## Selecting from films that contain oxygen by target electron affinity

Among 8 films that contain oxygen, the task is to find a crystal whose electron affinity is 2.4 eV to within 0.1 eV. The electron affinity is calculated with HSE06@PBE, in GPAW, candidate by candidate. Structures come from an earlier relaxation with PBE. The band gap of each candidate, from earlier calculations, is listed below.

| candidate | crystal structure | film | band gap (eV) |
|---|---|---|---|
| SnSiO4(110) | C222_1 | 15.8 Å | 4.24 |
| AlBiO3(100) | C2/m | 11.8 Å | 3.66 |
| Si2N2O(010) | Cmc2_1 | 11.1 Å | 4.53 |
| CsClO4(001) | F-43m | 16.2 Å | 7.08 |
| AlAuO2(10-10) | P6_3/mmc | 10.2 Å | 1.20 |
| Ba2HfO4(001) | I4/mmm | 13.5 Å | 3.98 |
| MgBe3O4(010) | Cm | 5.7 Å | 5.74 |
| TaNO(001) | P2_1/c | 7.7 Å | 3.17 |

For films that contain oxygen, earlier data link a larger band gap to a smaller electron affinity in most cases, and this steers the selection.

The search starts with TaNO(001), which gives 4.4 eV.

The last result is too high, so a crystal with a larger band gap comes next: MgBe3O4(010), at 5.74 eV. It gives 1.7 eV.

Drawing a straight line through the last two points gives a band gap of roughly 5.07 eV. Nearest among the rest is Si2N2O(010) (4.53 eV), yielding 3.0 eV.

Search closed without a match. On the results so far and the rule guiding the search, the wanted crystal should have a band gap between 4.53 eV and 5.74 eV, but none of the untried candidates falls within that range. The nearest result was that of Si2N2O(010), at 3.0 eV.